The question is which biaxial strain in the (0001) plane brings the density of Na2TaNbO6 (R3) to 5.29 g/cm³, within 0.01 g/cm³. Calculations with SevenNet-l3i5 in SevenNet answer it. The available settings are limited to -2, -1, 0, +1 and +2 %.

At +2 % the result is 5.02 g/cm³.

Current result: too low. Because stretching a crystal usually lowers its density, the search moves to 0 %. Result: 5.15 g/cm³.

A straight line through the last two runs reaches the target at about −2.2 %. The nearest available setting, −2 %, gives 5.29 g/cm³.

The result lies within tolerance. Total: three runs.